A target defect formation energy among point defects in crystals that contain hydrogen

Calculations with PET-OMat-S in UPET search 9 point defects in crystals that contain hydrogen for a defect formation energy of 1.1 eV, within 0.2 eV. One candidate is calculated at a time. For each candidate, the outward shift of the neighbours was calculated earlier. These values appear below.

```
candidate  crystal structure                                                                               defect  mean outward shift of neighbours (Å)
LaScH4                  R-3m                                            H vacancy (4-fold site), cell of 23 atoms                                  0.04
BaTiTe2H2               Pmm2  H vacancy (2-fold site), +0.75% biaxial strain in the (100) plane, cell of 23 atoms                                  0.32
LiAlH4                I4_1/a                                                         Li vacancy, cell of 59 atoms                                  0.06
PbHBrO                  Pnma                                                         Pb vacancy, cell of 31 atoms                                  0.26
ZnSiH6                  Imma                                                         Si vacancy, cell of 31 atoms                                 -0.28
LuH2                fluorite                                                          H vacancy, cell of 23 atoms                                 -0.01
YHSe                   P-6m2                                                          Y vacancy, cell of 23 atoms                                  0.14
LiMgH3                   R3c                                                  Li-on-Mg antisite, cell of 70 atoms                                  0.03
RbKH2                   R-3m                                                   K-on-Rb antisite, cell of 28 atoms                                 -0.07
```

Earlier results for point defects in crystals that contain hydrogen suggest a rule. A larger outward shift of the neighbours mostly comes with a higher defect formation energy. Candidates were chosen with this in mind. The first calculation, for the Li vacancy in LiAlH4, gives 1.8 eV. The result is above the target. So the next candidate has a smaller outward shift of the neighbours: the Li-on-Mg antisite in LiMgH3, at 0.03 Å. It gives 0.6 eV. This is too low. A crystal with a larger outward shift of the neighbours is next. This is the H vacancy in LaScH4, with an outward shift of the neighbours of 0.04 Å. It gives 1.2 eV. The crystal meets the condition. The search took three runs.